Calculations with PBEsol, performed in the unnamed code, are used to locate the share of O replaced by S at which AlInO3 (R32) has a formation energy of -1.77 eV/atom, within 0.07 eV/atom. Calculations are available only at the following settings: 0, 33.3, 66.7, 83.3 and 100 %.

At 66.7 %, the starting point, the calculation returns -1.20 eV/atom. The result is too high. To learn which way the value moves, a second calculation is made at 0 %, which returns -2.28 eV/atom.

On a linear estimate from the last two runs, the target lies near 31 %. The nearest setting on offer is 33.3 %, with a result of -1.74 eV/atom. The value is acceptably close to -1.77 eV/atom, and no further runs are required.